## Identifying a crystal with a specified density among crystals with the cubic perovskite structure that contain oxygen

The density of 14 crystals with the cubic perovskite structure that contain oxygen is calculated one candidate after another with SCAN in VASP, until one is within 0.1 g/cm³ of 8.9 g/cm³. The table lists the mean atomic mass of the candidates, which is already available.

```json
[
  {"candidate": "BaTiO3", "mean atomic mass (u)": 47},
  {"candidate": "ZrSnO3", "mean atomic mass (u)": 52},
  {"candidate": "TaPbO3", "mean atomic mass (u)": 87},
  {"candidate": "BaTaO3", "mean atomic mass (u)": 73},
  {"candidate": "MgTiO3", "mean atomic mass (u)": 24},
  {"candidate": "BaNbO3", "mean atomic mass (u)": 56},
  {"candidate": "TiBiO3", "mean atomic mass (u)": 61},
  {"candidate": "SnPbO3", "mean atomic mass (u)": 75},
  {"candidate": "TaCdO3", "mean atomic mass (u)": 68},
  {"candidate": "BaPbO3", "mean atomic mass (u)": 79},
  {"candidate": "PbGeO3", "mean atomic mass (u)": 66},
  {"candidate": "BaCrO3", "mean atomic mass (u)": 47},
  {"candidate": "PbSbO3", "mean atomic mass (u)": 75},
  {"candidate": "LaAlO3", "mean atomic mass (u)": 43}
]
```

The choice was guided by earlier results for crystals with the cubic perovskite structure that contain oxygen, in which a higher mean atomic mass mostly comes with a higher density.

The first calculation is for TaPbO3 and gives 11.0 g/cm³. The result is too high, so a crystal with a lower mean atomic mass is chosen next: TaCdO3, with 68 u. It gives 9.0 g/cm³. The search ends here, as this crystal fits the target. In total, two runs were made.